Search among crystals of three elements for a target effective electron mass

The aim was to find, among 12 crystals of three elements, one whose effective electron mass is 0.242 mₑ to within 0.020 mₑ. I used PBEsol in VASP and calculated one candidate at a time. The following table shows, for every candidate, the band gap known from earlier calculations.

```
candidate         structure  band gap (eV)
NaCrSe2                R-3m            0.7
ZrSn3O6              P4/mmm            1.7
Mg3ZnCl8                 P1            4.8
Sc4InN5                R-3m            0.4
CsSrCl3    cubic perovskite            5.0
Cd5HgTe6               P31m            0.4
Cs2HgS2                Pbam            2.2
TiZnCl6                 R-3            1.7
MgSnO3                  R32            2.3
Ga5As4P                Imm2            0.7
Zn3Cd5S8                 Cm            1.3
Cd2HgF6                Immm            1.8
```

Among crystals of three elements, earlier results show that those with a larger band gap mostly have a larger effective electron mass. I used this to guide the choice.

A first run for Cs2HgS2 gives 0.537 mₑ. That is too high, so I turned next to a crystal with a smaller band gap: Zn3Cd5S8, whose band gap is 1.3 eV. It gives 0.135 mₑ. That is too low, so I turned next to a crystal with a larger band gap: ZrSn3O6, whose band gap is 1.7 eV. It gives 0.246 mₑ. This crystal meets the target of 0.242 mₑ, and I ended the search here.